### On the choice of strain along [100] under uniaxial stress that gives CuAgS (Cmcm) a desired uniaxial stress

For CuAgS (Cmcm), the aim is to find the strain along [100] under uniaxial stress at which the uniaxial stress comes to -1.1 GPa within 0.2 GPa. Calculations with r2SCAN, carried out in VASP, settle the matter. Runs are possible at no settings other than -2.4, -1.2, +1.2 and +2.4 %, so the question can be answered only to within the spacing of this set.

At -1.2 %, the starting point, the result is -0.8 GPa.

It is known that more stretching needs more tensile stress. With the current value too high, this fixes the side on which the search must continue, and the run with -2.4 % returned -1.6 GPa. Between -2.4 % and -1.2 % there is no further setting to try, and neither of them brings the result within the tolerance of the target. The closest approach is that of -1.2 %, which gives -0.8 GPa. If the result varied linearly between the two, it would reach -1.1 GPa at about -1.6 %.